**Finding the strain along [001] under uniaxial stress that gives TaV2 (cubic Laves) a chosen volume per atom**

We seek the strain along [001] under uniaxial stress at which TaV2 (cubic Laves) has a volume per atom of 14.86 Å³, to within 0.01 Å³, and we use PET-MAD-S 1.6 in UPET 0.3.1 to find it. Our calculations admit no settings other than -1.5, -0.75, 0, +0.75 and +1.5 %.

The search opens with a run at 0 %. It yields 14.91 Å³. The value so far is too high. Since stretching a crystal usually gives it more volume, the next run moves to -1.5 %, which gives 14.81 Å³.

A straight line through the last two runs reaches the target at about -0.75 %. The nearest available setting is -0.75 %, and it gives 14.86 Å³. This meets the target 14.86 Å³ within the tolerance and ends the search after three runs.